One of 10 crystals that contain magnesium with a band gap of 6.46 eV, within a tolerance of 0.10 eV, is sought. The candidates are calculated in turn with HSE06@PBE, using GPAW 26.7.0. The structures used here had previously been relaxed with PBEsol.

For all candidates the mean atomic mass is known in advance. The values are given in the following table.

| candidate | structure | mean atomic mass (u) |
|---|---|---|
| MgZn2Cd3S6 | P3m1 | 57.05 |
| Li4Mg3ZnAs4 | P-43m | 38.81 |
| MgSn4O5 | P6_3mc | 57.91 |
| MgHg2S3 | P3m1 | 86.94 |
| Mg3As2 | Pn-3m | 44.55 |
| Mg2ZnCd3O6 | Cm | 45.60 |
| Mg2SiGeN4 | Pc | 25.67 |
| Mg2ZnHgS4 | Pm | 55.35 |
| MgSiO3 | C2/m | 20.08 |
| MgSnBi2O6 | P4/mmm | 65.70 |

The selection makes use of the observation, from earlier results for crystals that contain magnesium, that a higher mean atomic mass is mostly accompanied by a smaller band gap.

The first candidate is Mg2SiGeN4, for which a band gap of 4.77 eV is obtained.

Since the value falls short of the target, a candidate with a lower mean atomic mass is chosen, namely MgSiO3 (20.08 u). The calculation yields 6.50 eV.

The target of 6.46 eV is met within the tolerance, and the search among the crystals ends here.